Tuning the volume per atom of NaSbF6 (Fm-3m) by pressure

The aim is to determine at which pressure the volume per atom of NaSbF6 (Fm-3m) reaches 16.0 Å³, within 0.1 Å³. This is addressed with calculations at the PET-OMAD-S level in UPET 0.3.1. Calculations are available only at 0, 1.5, 3 and 6 GPa.

A first calculation at 0 GPa yields 18.8 Å³. Pressure lowers the volume per atom, as is known. As the value so far is too high, the search continues with 3 GPa, which produces 17.0 Å³.

A linear estimate from the last two runs places the target at about 4.7 GPa. The run is made at 6 GPa, the nearest available setting, and gives 16.0 Å³. This lies within the tolerance, and no further runs are required.

For reference, all runs are collected in the table below in chronological order.

```
pressure (GPa),volume per atom (Å³)
0,18.8
3,17.0
6,16.0
```